# Search over biaxial strain in the (001) plane for a target mean nearest-neighbour distance in Ti2FeS4 (C2/m)

The aim here is to find the biaxial strain in the (001) plane at which Ti2FeS4 (C2/m) has a mean nearest-neighbour distance of 2.294 Å, within 0.001 Å. The mean nearest-neighbour distance was calculated with PBEsol in VASP. The setting can take only the values 0, +1, +2 and +3 %, and no other values were available for the calculations.

The search begins at +3 %, with a result of 2.312 Å.

At this point the value is too high. It is known that stretching a crystal usually moves its atoms apart. Following this, we chose +1 %, which gives 2.300 Å.

A straight line through the last two runs reaches the target at about 0.0 %. The nearest available setting is 0 %, which gives 2.294 Å.

With this, the target of 2.294 Å is met within the tolerance, and the search is finished after three runs.